Among 10 crystals of three elements, we seek one whose minimum direct gap is 3.70 eV, to within 0.20 eV. Runs in VASP 6.6.1 with HSE06 give the minimum direct gap candidate by candidate. All structures were relaxed with PBEsol before these calculations.

The mean atomic mass of every candidate is already known:

```json
[
  {"candidate": "KLiSe2", "structure": "P6_3/mmc", "mean atomic mass (u)": 51},
  {"candidate": "RbHO", "structure": "P2_1/m", "mean atomic mass (u)": 34},
  {"candidate": "LiAgCl2", "structure": "R3m", "mean atomic mass (u)": 46},
  {"candidate": "HfTi3O8", "structure": "I-42m", "mean atomic mass (u)": 38},
  {"candidate": "AlInAs2", "structure": "R3m", "mean atomic mass (u)": 73},
  {"candidate": "HfGeO4", "structure": "I-4m2", "mean atomic mass (u)": 53},
  {"candidate": "AlIn5N6", "structure": "P-4m2", "mean atomic mass (u)": 57},
  {"candidate": "Al3GaSb4", "structure": "R3m", "mean atomic mass (u)": 80},
  {"candidate": "ScPtSb", "structure": "half-Heusler", "mean atomic mass (u)": 121},
  {"candidate": "Cs2TiCl6", "structure": "Fm-3m", "mean atomic mass (u)": 58}
]
```

Earlier results on crystals of three elements guide the selection. Where the mean atomic mass is higher, the minimum direct gap is mostly smaller.

1. The first candidate is AlInAs2, with a minimum direct gap of 1.39 eV.
2. The result falls short of the target. We move to a lower mean atomic mass and pick RbHO (34 u), which gives 5.06 eV.
3. A linear estimate points to a mean atomic mass of roughly 48 u. The closest remaining candidate is LiAgCl2, with 46 u. It yields 3.83 eV.

The result matches the target of 3.70 eV within the tolerance. This is the crystal the search looks for.